I searched 10 crystals that contain silver for a bulk modulus of 63.6 GPa, allowing 4.0 GPa either way, calculating one candidate at a time with PET-MAD-S 1.6 in UPET. Each candidate's formation energy is known from earlier calculations and is given in the following table.

| candidate | structure | formation energy (eV/atom) |
|---|---|---|
| Ca3Ag3SbP2 | P-62m | -0.8312 |
| AlCu2Ag | P3m1 | -0.0610 |
| Ba2Ag2BiAs | P-3m1 | -0.8601 |
| CdAg2SiSe4 | I-4 | -0.4498 |
| Li4AgI5 | R-3m | -1.2801 |
| Ba2Ag2BiAs | P-6m2 | -0.8591 |
| BeAgSb | P6_3mc | 0.1945 |
| AgGeF6 | P-1 | -2.1215 |
| BaLaAg10 | Pmmm | -0.0879 |
| Nb3AgPtW3 | Pmmm | 0.0824 |

I chose candidates using a trend from earlier results for crystals that contain silver. Within this group, a higher formation energy is mostly accompanied by a higher bulk modulus.

1. The search began with Ba2Ag2BiAs (P-6m2), which gave a bulk modulus of 41.2 GPa.
2. The result was below the target, so the next run was CdAg2SiSe4, with its higher formation energy of -0.4498 eV/atom. It gave 50.7 GPa.
3. A straight line through the last two results puts the target at a formation energy of about 0.1060 eV/atom. Of the candidates left, Nb3AgPtW3 comes nearest with 0.0824 eV/atom, and it gave 211.2 GPa.
4. Since the result was too high, the next candidate needed a lower formation energy. I chose BaLaAg10, with -0.0879 eV/atom, and got 61.3 GPa.

That matches the target of 63.6 GPa within the tolerance, which makes this crystal the one sought. The search took four runs.